# Which biaxial strain in the (001) plane gives Na3LiNb4O12 (C2) the volume per atom we want?

For Na3LiNb4O12 (C2), which biaxial strain in the (001) plane gives a volume per atom of 13.66 Å³, within 0.03 Å³? I find out by running PBEsol calculations in the unnamed plane-wave code. Runs are available at -1.5, -0.75, 0, +0.75 and +1.5 % and at no other setting.

Starting at 0 %, I obtain 13.47 Å³.

The current result is too low. I use the fact that stretching a crystal usually gives it more volume to choose the side, and run +0.75 %. The result is 13.64 Å³. That is close enough to 13.66 Å³, and the search ends.